Using GPAW with LDA, 10 crystals that contain fluorine are screened one at a time for a band gap of 8.13 eV, within 0.30 eV. Before these calculations, all structures were relaxed using PBEsol.

Each candidate's mean atomic mass is available beforehand, as listed here.

```json
[
  {"candidate": "Li4CuAsF3", "structure": "P6/mmm", "mean atomic mass (u)": 24.8},
  {"candidate": "CdF2", "structure": "P3_121", "mean atomic mass (u)": 50.1},
  {"candidate": "SrZnF4", "structure": "P4/mmm", "mean atomic mass (u)": 38.2},
  {"candidate": "KNaF2", "structure": "P4/mmm", "mean atomic mass (u)": 25.0},
  {"candidate": "BeF2", "structure": "P3_121", "mean atomic mass (u)": 15.7},
  {"candidate": "RbNaMg2F6", "structure": "P4/mmm", "mean atomic mass (u)": 27.1},
  {"candidate": "Cs2Pb2Br3F3", "structure": "Pmm2", "mean atomic mass (u)": 97.7},
  {"candidate": "K3NaF4", "structure": "Pm-3m", "mean atomic mass (u)": 27.0},
  {"candidate": "Cs4PF", "structure": "Pmn2_1", "mean atomic mass (u)": 96.9},
  {"candidate": "Mg3CdF8", "structure": "C2/m", "mean atomic mass (u)": 28.1}
]
```

For crystals that contain fluorine, earlier results link a higher mean atomic mass to a smaller band gap in most cases. The choice of candidates follows that trend.

Starting with Cs4PF gives a band gap of 0.00 eV. Next, Li4CuAsF3, picked for its lower mean atomic mass of 24.8 u because the last value was too low. It returns 0.00 eV. Since the result falls short, BeF2 is chosen for its lower mean atomic mass of 15.7 u. Result: 7.98 eV. The crystal meets the requirement, so no further candidates are checked. Total: three runs.